### Searching crystals that contain hafnium for a chosen formation energy

Calculations with LDA in VASP are used to find which of 12 crystals that contain hafnium has a formation energy of -3.013 eV/atom. Candidates are taken one by one, and a deviation of up to 0.100 eV/atom is accepted. Previous calculations provide the mean nearest-neighbour distance for all candidates:

| candidate | structure | mean nearest-neighbour distance (Å) |
|---|---|---|
| ZrHfVN3 | P-3m1 | 2.1558 |
| HfWCN | P3m1 | 2.1913 |
| HfVO4 | Pmc2_1 | 1.8547 |
| Hf2NiRuSi2 | R-3m | 2.4829 |
| HfWO5 | Pm | 1.8909 |
| HfNbPb2O6 | P4/mmm | 2.1784 |
| CaHfH6 | C2/m | 1.9667 |
| HfNbCN | P-6m2 | 2.1384 |
| Zr2Hf3N5 | R-3m | 2.2279 |
| MgHfAl2O6 | R32 | 1.8886 |
| HfVW2N2 | P4mm | 2.1192 |
| SrHfAl2O6 | R32 | 1.9368 |

Earlier results for crystals that contain hafnium show that those with a larger mean nearest-neighbour distance mostly have a higher formation energy. This guides the choice of the next candidate.

For a start, HfNbPb2O6 is taken. Its formation energy is -2.617 eV/atom. The result is above the target. A crystal with a smaller mean nearest-neighbour distance is next, HfNbCN at 2.1384 Å, and it gives -1.062 eV/atom. For HfNbCN the value went the wrong way, contrary to the rule of thumb. The mean nearest-neighbour distance alone does not decide the outcome, and the search continues. Since the value is too high, HfVO4 is chosen next for its smaller mean nearest-neighbour distance, 1.8547 Å. It gives -3.142 eV/atom. A linear estimate through the last two points gives a mean nearest-neighbour distance of about 1.8723 Å. The nearest candidate still untried is MgHfAl2O6, at 1.8886 Å, and it gives -3.423 eV/atom. This is against the rule of thumb: MgHfAl2O6 lies further from the target. Other factors besides the mean nearest-neighbour distance matter. The search continues. Since the value is too low, CaHfH6 is chosen next for its larger mean nearest-neighbour distance, 1.9667 Å. It gives -0.565 eV/atom. A straight line through the last two results puts the target at a mean nearest-neighbour distance of about 1.8998 Å. Of the remaining candidates, HfWO5 comes nearest, with 1.8909 Å, and gives -2.966 eV/atom. This crystal is the one that was looked for, and the search ends after six runs.